# Search among crystals that contain titanium for a wanted elastic constant C11

Among 12 crystals that contain titanium, we looked for a crystal with an elastic constant C11 of 203.9 GPa, within 10.0 GPa. Each candidate was calculated separately with PBEsol in the unnamed plane-wave code.

For each candidate, the formation energy was available from previous calculations. These values are listed here.

```
candidate,formation energy (eV/atom)
HfTiCO (P4/mmm),-1.729
Ba3Ti2SnO9 (P-3m1),-2.921
ZrTi2TaN4 (P4mm),-1.681
ZrTi2NbN4 (R3m),-1.715
Ti2AlB (P6_3/mmc),-0.363
Ti3AlRu2 (P4/mmm),-0.602
TiAl (P4/mmm),-0.415
BaSr2Ti3O9 (P-3m1),-3.242
TiTaW2 (P4mm),-0.019
TiCuAg (P3m1),0.099
Ti2AlAg (P3m1),-0.119
ZrTi2N2O (I4mm),-2.066
```

Among crystals that contain titanium, earlier results indicated that the elastic constant C11 was mostly lower where the formation energy was higher. The search was guided by this.

TiCuAg was taken first, and its elastic constant C11 came out at 173.7 GPa. With the result too low, we chose Ti2AlAg, whose formation energy of -0.119 eV/atom was lower. Its calculation gave 190.2 GPa. From the last two results, a linear estimate pointed to a formation energy of about -0.300 eV/atom. Among the remaining candidates, Ti2AlB was closest, with -0.363 eV/atom, and its result was 210.4 GPa. This was the crystal we had been looking for, and the search ended there.